For Si2C3 (I-4m2), the question is which strain along [001] under uniaxial stress brings the transverse strain to 0.61 % within 0.06 %. Calculations with PBEsol in VASP were used to find out. Only a fixed set of settings was available for the calculations, namely -2.4, -1.2, +1.2 and +2.4 %, so the answer has to be one of these.

Starting at +2.4 % gives a value of −0.55 %. It is known that a crystal that is stretched in one direction usually shrinks across it. As the result up to this point was too low, this pointed towards −1.2 %, which gave 0.31 %. The last two runs, joined by a straight line, point to about −2.5 %. At −2.4 %, the closest setting to that, the value is 0.64 %. This is within the tolerance: −2.4 % gives 0.64 %, so three runs were enough to reach 0.61 %.

The runs are set out below in the order they were done.

```
strain (%)  transverse strain (%)
2.4                         −0.55
−1.2                         0.31
−2.4                         0.64
```